### Screening of crystals of space group P3m1 for a specified effective hole mass

Which of 11 crystals of space group P3m1 has an effective hole mass of 0.381 mₑ, within 0.070 mₑ? Candidates are calculated one by one, using r2SCAN in VASP. All structures were first relaxed at the PBEsol level.

The table below lists the minimum direct gap of every candidate, as obtained in earlier calculations.

| candidate | minimum direct gap (eV) |
|---|---|
| Sc2AsN | 1.34 |
| LaY3O6 | 4.80 |
| TiSi3C4 | 1.33 |
| LaScO3 | 4.25 |
| LiInTe2 | 0.36 |
| HfSi3C4 | 1.22 |
| AlGa2Sb2As | 0.64 |
| BaInAs | 0.95 |
| Mg4TeSe3 | 2.33 |
| ScGaInN3 | 2.29 |
| LaSc3O6 | 4.03 |

For crystals of space group P3m1, previous results indicate that the effective hole mass is mostly larger where the minimum direct gap is larger. The choice of the next candidate follows this trend.

We began with Sc2AsN, which gives 4.726 mₑ. Since the value is too high, the search moves to a smaller minimum direct gap and takes AlGa2Sb2As (0.64 eV), which yields 0.122 mₑ. The straight line through the two latest results meets the target at a minimum direct gap of about 0.68 eV. Among the remaining crystals BaInAs, with 0.95 eV, is closest, and its result is 0.248 mₑ. The last two results, joined by a straight line, point to a minimum direct gap of about 1.28 eV. TiSi3C4, with 1.33 eV, is the closest remaining candidate and gives 0.644 mₑ. From the last two results, a linear estimate puts the target at a minimum direct gap of roughly 1.08 eV. Among those left, HfSi3C4 is nearest with 1.22 eV. It yielded 0.412 mₑ. The target is met by HfSi3C4, at 0.412 mₑ. The search took five runs.